At which strain along [001] under uniaxial stress does the density of CoNi2PtSi4 (Pm) reach 7.96 g/cm³, within 0.01 g/cm³? Calculations with r2SCAN in VASP 6.6.1 answer this. Runs are available only at -2, -1, 0, +1 and +2 %.

First result: 8.02 g/cm³, at −2 %. 0 % is run next, because the value is too high and stretching a crystal usually lowers its density. It gives 7.96 g/cm³. That is within tolerance, so no further run is needed. The search took two runs.